A search among crystals of space group Pm-3m for a given entropy at 298 K

To identify which of 10 crystals of space group Pm-3m has an entropy at 298 K of 14.0 J/(K·mol of atoms), within 0.9 J/(K·mol of atoms), candidates are calculated singly with PBEsol in VASP. The volume per atom of each candidate is known from earlier calculations and is listed below.

| candidate | volume per atom (Å³) |
|---|---|
| Sr3CaO4 | 16.17 |
| Y3InC | 23.03 |
| Ti4CN3 | 9.44 |
| Co3NiSi8 | 12.57 |
| Zr4CN3 | 12.03 |
| LuRh3B | 14.02 |
| CsRb3Cl4 | 36.79 |
| Y3ScSb4 | 27.71 |
| Sc3ZrN4 | 11.31 |
| Sc3PbB | 19.86 |

The choice of candidates follows a trend seen in earlier results for crystals of space group Pm-3m, where a larger volume per atom mostly goes with a higher entropy at 298 K.

First, CsRb3Cl4 is calculated. Its entropy at 298 K is 49.4 J/(K·mol of atoms). Since the value exceeds the target, a crystal with a smaller volume per atom is chosen next. This is Ti4CN3, at 9.44 Å³, which gives 13.7 J/(K·mol of atoms). This matches the target within the tolerance, so this crystal is the one sought.